**Picking a crystal by its band gap among crystals of four elements**

Out of 14 crystals of four elements, we want the one with a band gap of 1.06 eV, within 0.20 eV. Candidates are calculated in turn with HSE06@PBE, using GPAW. The crystal structures were relaxed beforehand with PBEsol, a different method from the one used here. We already have the mean atomic mass of each candidate, shown below.

\begin{tabular}{lrr}
\hline
candidate & structure & mean atomic mass (u) \\
\hline
Ga2In3As3P2 & Imm2 & 77.1 \\
Al5Sb3AsP & Cm & 60.6 \\
La2LuYO6 & Pm & 63.8 \\
Mg3Zn5Se4S4 & Pm & 52.7 \\
Li3AgC2O6 & P1 & 20.7 \\
BiSbTe2Se & Cm & 133.0 \\
Ca2MgSO6 & Fm-3m & 23.3 \\
SrSe2C2N2 & C2/c & 42.5 \\
Cd4Pb4SeS7 & Cm & 98.9 \\
Cs2Pt3Se2S2 & Fmm2 & 119.2 \\
ZrSnPb2O6 & R3m & 72.0 \\
CsHgAs3O6 & R3 & 59.5 \\
AlGa2SbAs2 & Cm & 73.0 \\
AlBBiAs & R3m & 80.4 \\
\hline
\end{tabular}

The choice follows a trend seen for crystals of four elements. Earlier results show that a higher mean atomic mass mostly comes with a smaller band gap.

For Mg3Zn5Se4S4, the first candidate, the band gap is 2.93 eV.

Too high, which points to a higher mean atomic mass. AlBBiAs, at 80.4 u, gives 0.89 eV.

The search stops with this crystal, since it is the one we were looking for.